This page records a search among 13 crystals that contain selenium for a minimum direct gap of 1.36 eV (tolerance 0.07 eV). Each candidate was calculated individually with PBEsol as implemented in Quantum ESPRESSO.

The formation energy of each candidate is known from earlier calculations and is listed in the table below.

```
candidate	structure	formation energy (eV/atom)
Mg3HgTe3Se	R3m	-0.70
Zn5SeS4	R3m	-0.78
Al3CuP2Se2	P-4m2	-0.58
SrAl2B2Se7	R32	-0.56
Zn3Se2S	P3m1	-0.71
Mg3Se2S	I-4m2	-1.27
Pb3SeS2	I4/mmm	-0.55
Ge4SnTe2Se3	I4mm	-0.19
Mg10TeSe8S	Cm	-1.18
MgZn5Se6	Pmm2	-0.75
Cd2SeS	I2_12_12_1	-0.59
La2ScAlSe6	Fm-3m	-1.35
Ge2SnSe2S	P3m1	-0.31
```

Within crystals that contain selenium, the formation energy and the minimum direct gap have mostly moved in opposite directions in earlier results, those with a higher formation energy having a smaller minimum direct gap. The next candidate is chosen accordingly. The first candidate is Ge2SnSe2S, whose minimum direct gap comes out as 0.20 eV. To raise the result, a candidate with a lower formation energy is needed. Zn5SeS4, at -0.78 eV/atom, gives 1.55 eV. The last two results define a straight line. It reaches the target at a formation energy of about -0.71 eV/atom. Among those left, Zn3Se2S is closest, at -0.71 eV/atom, and gives 1.33 eV. Since the value is within the tolerance, this crystal is identified as the one sought, and no further candidates need to be examined.